We are looking for a substitution energy of 0.367 eV, within 0.090 eV, among 10 arsenic-doped crystals that contain carbon. The substitution energy is calculated for one crystal at a time, with PET-MAD-S 1.6 in UPET. We start from the change in volume per atom of the candidates, which earlier calculations provide:

```
candidate  crystal structure                      defect  change in volume (%)
Si4GeC2                  R3m  As-doped, cell of 42 atoms                   0.4
Si4SnC5                  R3m  As-doped, cell of 40 atoms                   3.4
Si8Ge3C5                 P-4  As-doped, cell of 32 atoms                  −0.3
Ti4AlGeC2              P-6m2  As-doped, cell of 32 atoms                  −0.4
Na4CaCS                P-6m2  As-doped, cell of 28 atoms                   1.8
SiC                     R-3m  As-doped, cell of 28 atoms                   0.4
Si5Ge3C2                  Cm  As-doped, cell of 30 atoms                  −0.2
Si4GeC3                 Amm2  As-doped, cell of 32 atoms                  −0.1
Si2Ge3C                   Cm  As-doped, cell of 36 atoms                   0.1
Si6GeC                    Pm  As-doped, cell of 32 atoms                   0.0
```

To choose the next candidate, we use a trend from earlier results for arsenic-doped crystals that contain carbon: where the change in volume per atom is larger, the substitution energy is mostly higher too.

1. The first candidate is As-doped Na4CaCS. Its substitution energy comes out as 2.684 eV.
2. That's above the target. Next is As-doped Ti4AlGeC2, whose change in volume per atom is smaller at −0.4 %, and it gives −0.441 eV.
3. A straight line through the last two results puts the target at a change in volume per atom of about 0.2 %. Of the remaining candidates, As-doped Si2Ge3C comes nearest (0.1 %), and it gives 0.422 eV.

The result is close enough, so the search can stop here with this crystal.